For Al5In2 (R-3m), which strain along [11-20] under uniaxial stress gives a volume per atom of 19.00 Å³? Within 0.01 Å³ is close enough. Calculations with PET-OMAD-S in UPET will tell. Runs are only possible at -1.2, 0, +1.2 and +2.4 %.

A first calculation at 0 % gives 19.04 Å³. The current value is too high. It is known that stretching a crystal usually gives it more volume. This points towards -1.2 %, which gives 19.00 Å³. That is close enough to 19.00 Å³. The search stops after two runs.